**Screening crystals that contain carbon by formation energy**

This search uses HSE06 in the unnamed code to calculate the formation energy of 10 crystals that contain carbon, one at a time, until one comes to 1.032 eV/atom within 0.070 eV/atom.

The table below shows each candidate's volume per atom, as found in earlier calculations.

| candidate | volume per atom (Å³) |
|---|---|
| HfSiC2 (P-4m2) | 13.1 |
| Na2CO3 (P6_3/mmc) | 12.3 |
| ScGa3C3 (P6_3/mmc) | 12.0 |
| ScAl3C3 (P6_3/mmc) | 11.5 |
| ScIn3C3 (P6_3/mmc) | 15.3 |
| Ti3TaCN3 (P-6m2) | 11.5 |
| Mg2C (antifluorite) | 13.2 |
| ZrSiC2 (P-4m2) | 13.2 |
| TiVC (P4/nmm) | 11.4 |
| ScTl3C3 (P6_3/mmc) | 16.6 |

Earlier results for crystals that contain carbon show that those with a larger volume per atom mostly have a higher formation energy, which helps guide the choice.

First up is Na2CO3, which gives −1.781 eV/atom. Too low, so the next pick has a larger volume per atom. That is ScTl3C3, at 16.6 Å³, and it comes out at 1.072 eV/atom. This crystal fits the target, and the search ends here.